The maximum zone-centre phonon frequency without LO shift of crystals that contain tin: a search for a wanted value

Among 9 crystals that contain tin, we look for one whose maximum zone-centre phonon frequency without LO shift is 211.3 cm⁻¹, to within 20.0 cm⁻¹. Each candidate is calculated separately with r2SCAN+D3(BJ), using the unnamed plane-wave code. We already know the mean atomic mass of each crystal, and the table gives these values.

```
candidate         mean atomic mass (u)
SnO2 (rutile)                     50.2
Sn3N4 (P6_3/m)                    58.9
ZrSnS4 (P-3m1)                    56.4
ZrSnTe4 (P-3m1)                  120.1
BaNaAgSnSe4 (C2)                  87.8
ZrSnSe2S2 (P3m1)                  72.0
SnF4 (C2/c)                       38.9
ZrSnSe4 (P-3m1)                   87.6
Sn3SeS5 (R3)                      66.2
```

The choice is guided by what earlier results show for crystals that contain tin. Within this group, a higher mean atomic mass mostly comes with a lower maximum zone-centre phonon frequency without LO shift.

1. We begin with ZrSnSe2S2, which gives 330.5 cm⁻¹.
2. Since the value is too high, the next candidate should have a higher mean atomic mass. We take ZrSnSe4, with 87.6 u, which gives 262.8 cm⁻¹.
3. We are above the target, and a crystal with a higher mean atomic mass comes next: BaNaAgSnSe4, at 87.8 u. Its result is 239.1 cm⁻¹.
4. This is too high, so we turn to a crystal with a higher mean atomic mass: ZrSnTe4, whose mean atomic mass is 120.1 u. It gives 211.9 cm⁻¹.

The result lies within the tolerance, which makes this the crystal sought. No further candidates need to be checked.